## Which of the films that contain aluminium has the wanted minimum direct gap?

The goal is a minimum direct gap of 3.059 eV, within 0.090 eV. The candidates are 11 films that contain aluminium. We calculate them one after the other with PBEsol, using the unnamed plane-wave code. The table below shows the mean nearest-neighbour distance for each candidate. These values come from earlier calculations.

| candidate | crystal structure | film | mean nearest-neighbour distance (Å) |
|---|---|---|---|
| ScAl2InN4(11-20) | P3m1 | 5.0 Å | 1.9149 |
| NaAlO2(11-20) | R-3m | 4.3 Å | 1.9472 |
| ScAlGaN3(11-20) | P3m1 | 9.7 Å | 1.9057 |
| AlIn2SbP2(100) | Imm2 | 6.3 Å | 2.5061 |
| Al3GaB2N6(10-10) | – | 9 Å, B at the surface | 1.7023 |
| AlInSbP(11-20) | R3m | 10.5 Å | 2.5051 |
| AlIn2Sb2As(11-20) | P3m1 | 8.8 Å | 2.6429 |
| AlGa3As2P2(010) | Cm | 7.9 Å | 2.3607 |
| YAlInN3(11-20) | P3m1 | 8.1 Å | 2.0469 |
| NbAlO4(010) | Pnc2 | 11.5 Å | 1.8478 |
| AlGaO3(010) | Cc | 11.2 Å | 1.7344 |

Which candidate comes next? For films that contain aluminium, earlier results help. A larger mean nearest-neighbour distance there mostly means a smaller minimum direct gap. We start with ScAl2InN4(11-20). Its minimum direct gap comes out as 1.266 eV. This is too low. So we pick a crystal with a smaller mean nearest-neighbour distance: Al3GaB2N6(10-10), with 1.7023 Å. It gives 3.223 eV. A linear estimate from the last two results gives a mean nearest-neighbour distance of about 1.7201 Å. Among the crystals left, AlGaO3(010) is nearest, at 1.7344 Å. It gives 3.084 eV. This is the crystal we were looking for.